Which biaxial strain in the (0001) plane gives SiSn (P6_3mc) a mean nearest-neighbour distance of 2.551 Å, to within 0.001 Å? We find out by calculating with LDA in CP2K. The settings we can actually compute are -1.5, -1, -0.5 and 0 %, and that is the full list.

The first run, at 0 %, gives 2.558 Å.

Right now we are too high. Here the physics helps: stretching a crystal usually moves its atoms apart. That points us to -0.5 %, which gives 2.551 Å.

Close enough: the result sits within the tolerance, so the search ends here.